### Finding a given transverse speed of sound among crystals of space group C2 that contain sulfur

The aim is to identify, among 12 crystals of space group C2 that contain sulfur, a crystal with a transverse speed of sound of 1.576 km/s within 0.050 km/s, calculating the transverse speed of sound of one candidate after another with PET-OMat-S in UPET. The following table gives, for each candidate, the mean nearest-neighbour distance obtained in earlier calculations.

```
candidate,mean nearest-neighbour distance (Å)
Ga2Cu2SeS3,2.3252
CdAg2SiSe2S2,2.3531
SiGe2SnS8,2.2151
Cu2B2SeS3,2.0466
Cu6TeSCl2,2.3138
ScAlCdTe2S2,2.4565
CdHg5Te2Se2S2,2.6905
KMnP2S7,2.2075
CsRb3Ga4S8,2.6191
In2CuAgSe2S2,2.4394
Cu6HS2Cl,1.9638
NaFeP2S7,2.1616
```

For crystals of space group C2 that contain sulfur, earlier calculations indicate that where the mean nearest-neighbour distance is larger, the transverse speed of sound is mostly lower. This trend steers the search.

The first candidate is CsRb3Ga4S8, with a calculated transverse speed of sound of 1.437 km/s.

Since the result lies below the target, the next candidate should have a smaller mean nearest-neighbour distance. The crystal In2CuAgSe2S2, with 2.4394 Å, gives 1.877 km/s.

To bring the result down, a crystal with a larger mean nearest-neighbour distance is needed, and ScAlCdTe2S2, with a mean nearest-neighbour distance of 2.4565 Å, gives 1.734 km/s.

The search ends here without a match. Taken together, the results so far and the rule that guided the search place the mean nearest-neighbour distance of the wanted crystal between 2.4565 Å and 2.6191 Å, yet none of the untried candidates falls in that range. The closest value found was that of CsRb3Ga4S8, at 1.437 km/s.